Among 17 crystals of space group Pm that contain phosphorus, we look for one whose density is 3.4 g/cm³, to within 0.2 g/cm³. Each candidate is calculated in turn with PBE, using VASP.

The table below gives the mean atomic mass of each candidate, which is known beforehand.

| candidate | mean atomic mass (u) |
|---|---|
| Al5GaSb4AsP | 66 |
| Al5GaAs2P4 | 40 |
| Al8As7P | 48 |
| GaAuAsP | 93 |
| Ga4In2Sb4AsP | 92 |
| In3BP4 | 60 |
| Ga8As7P | 70 |
| Ga2B2Sb2AsP | 64 |
| Al2BP3 | 26 |
| In8Sb3P5 | 90 |
| Al6Sb3As2P | 59 |
| AgB3P3 | 33 |
| ZrHfIrP | 123 |
| AlIn3SbAs2P | 84 |
| Ga10As4PN5 | 55 |
| AlGa2AuP4 | 61 |
| In8As7P | 92 |

Within crystals of space group Pm that contain phosphorus, earlier results show a higher mean atomic mass mostly paired with a higher density, and this is what guides the choice here.

The first candidate is Ga8As7P, whose density comes out as 4.9 g/cm³. To bring the value down, we move to a lower mean atomic mass and take Al8As7P, at 48 u. The calculation gives 3.5 g/cm³. Since the result is within the tolerance, the search has found its crystal.